Which of 11 crystals that contain oxygen has a maximum zone-centre phonon frequency without LO shift of 671 cm⁻¹, within 20 cm⁻¹? The maximum zone-centre phonon frequency without LO shift is calculated with MACE-MPA-0 in MACE 0.3.16, one candidate at a time.

The mean atomic mass of each candidate, known beforehand, is listed here.

| candidate | mean atomic mass (u) |
|---|---|
| Sc2ZrPbO6 (P2_1/c) | 48 |
| Sr5Se4O (I4/mmm) | 77 |
| Y2MnCrO6 (P-6m2) | 38 |
| Sr2CdGeO5 (Pmm2) | 49 |
| ZrSO (half-Heusler) | 46 |
| ScCuSn2O6 (Pmm2) | 44 |
| Zr2HfNbO8 (Pmm2) | 48 |
| LiNbP3HO10 (C2) | 22 |
| Sr2HfNbO6 (P4/m) | 54 |
| CaPbO2 (P-6m2) | 70 |
| TiNbPb2O6 (P4/mmm) | 65 |

For crystals that contain oxygen, earlier results indicate that the maximum zone-centre phonon frequency without LO shift is mostly lower where the mean atomic mass is higher. The choice of candidates follows this trend.

1. First, Y2MnCrO6 is calculated. Its maximum zone-centre phonon frequency without LO shift is 704 cm⁻¹.
2. Above target, so the search moves to ZrSO, with a higher mean atomic mass (46 u), and obtains 368 cm⁻¹.
3. A linear estimate from the last two results points to a mean atomic mass near 39 u. The closest remaining candidate is ScCuSn2O6, at 44 u, with 675 cm⁻¹.

With this result the crystal in question is found, after three runs.